To establish the pressure that gives ZnSnO2 (P4mm) a volume per atom of 15.27 Å³, within 0.10 Å³, a series of PET-OMat-S+D3(BJ) calculations is run in UPET. Calculations are available only at 0, 1, 2 and 4 GPa.

Initially, a run is made at 4 GPa. It returns 14.69 Å³.

So far the result is too low. It is known that pressure lowers the volume per atom. The search therefore moves to 1 GPa, and the result there is 15.80 Å³.

A linear estimate from the last two runs places the target at about 2.4 GPa. The run is made at 2 GPa, the nearest available setting, and gives 15.29 Å³.

With this result inside the tolerance, the search is complete after three runs.

A complete list of the runs, in the order in which they were made, is given in the table below.

<table>
<tr><th>pressure (GPa)</th><th>volume per atom (Å³)</th></tr>
<tr><td>4</td><td>14.69</td></tr>
<tr><td>1</td><td>15.80</td></tr>
<tr><td>2</td><td>15.29</td></tr>
</table>